# Search over pressure for a chosen mean nearest-neighbour distance of Si4Ge2SnC3 (P3m1)

A mean nearest-neighbour distance of 1.9983 Å, within 0.0020 Å, is targeted for Si4Ge2SnC3 (P3m1) by varying the pressure. All runs were made in VASP with PBEsol. It should be kept in mind that calculations are possible at 0, 2.5, 5 and 10 GPa and at no other settings.

Starting at 10 GPa, the result is 1.9731 Å. The value so far is too low. Since pressure usually brings the atoms closer together, the next run uses 5 GPa, which gives 1.9900 Å. From a straight line through the two most recent results, the target should be met near 2.5 GPa. The run was made at 2.5 GPa, the nearest possible setting, giving 1.9993 Å. That lies within the tolerance, and no further runs were needed.